In this example we search among 15 crystals of space group I4/m that contain oxygen. The goal is a minimum direct gap of 1.294 eV, within 0.100 eV. We run PBEsol calculations in GPAW 26.7.0, one candidate after another.

Earlier calculations give the formation energy of each candidate. The table below lists these values.

<table>
<tr><th>candidate</th><th>formation energy (eV/atom)</th></tr>
<tr><td>ZrSnPb2O6</td><td>-2.0185</td></tr>
<tr><td>Ca2TiPbO6</td><td>-2.4414</td></tr>
<tr><td>Sr2NbAlO6</td><td>-3.0999</td></tr>
<tr><td>LaLu2AlO6</td><td>-2.9129</td></tr>
<tr><td>Sr2TiSnO6</td><td>-2.7760</td></tr>
<tr><td>Lu2YAlO6</td><td>-3.1566</td></tr>
<tr><td>Ca2SnPbO6</td><td>-1.9948</td></tr>
<tr><td>HfSnPb2O6</td><td>-2.0233</td></tr>
<tr><td>Sr2HfSnO6</td><td>-2.8798</td></tr>
<tr><td>Lu2AlBiO6</td><td>-2.4080</td></tr>
<tr><td>Ba2LaVO6</td><td>-2.8660</td></tr>
<tr><td>Sr2PdTeO6</td><td>-1.8185</td></tr>
<tr><td>Sr2NbSbO6</td><td>-2.5132</td></tr>
<tr><td>Ca2ZrSnO6</td><td>-2.8230</td></tr>
<tr><td>Sr2ZrPbO6</td><td>-2.5867</td></tr>
</table>

The formation energy is a good guide here. For crystals of space group I4/m that contain oxygen, earlier results show that a higher formation energy mostly means a smaller minimum direct gap. We choose candidates with this in mind.

Our first choice is Lu2YAlO6. For it we obtain 2.956 eV. This result is too high. So we pick a crystal with a higher formation energy. We choose Ca2TiPbO6, whose formation energy is -2.4414 eV/atom. It gives 1.688 eV. The result is above what we want. We turn to Lu2AlBiO6, which has a higher formation energy of -2.4080 eV/atom. Its calculation gives 1.958 eV. This step did not help. The result for Lu2AlBiO6 went the wrong way. The formation energy is only a rough guide. So we keep searching. Since the result is too high, the next candidate should have a higher formation energy. We take HfSnPb2O6 (-2.0233 eV/atom) and get 2.349 eV. The result for HfSnPb2O6 is a surprise. It lies further from the target, although the formation energy suggested otherwise. The formation energy is not the only factor. The search continues. We need a lower result, so we take Sr2PdTeO6, with a higher formation energy of -1.8185 eV/atom. The calculation gives 1.163 eV. By a straight line through the last two points, the target lies near -1.8411 eV/atom in formation energy. Ca2SnPbO6 (-1.9948 eV/atom) is nearest and gives 1.281 eV. So this crystal matches the target of 1.294 eV. We can stop the search now.